Runs with PBEsol in GPAW 26.7.0 are used to find the strain along [110] under uniaxial stress at which BP (zinc blende) has a band gap of 0.94 eV, to within 0.01 eV. Calculations are available only at the following settings: -1.5, -1, -0.5 and 0 %.

The search begins at 0 %, which gives 1.12 eV. The search proceeds to -1 % and obtains 1.00 eV. This follows from the first run, made at the edge of the range, having returned too high a value, which left only one side to explore. On a straight line through the two latest runs, the target falls at about -1.50 %. At -1.5 %, the nearest setting, the value is 0.94 eV. That is close enough to 0.94 eV, and no further runs are made. In total three runs were needed.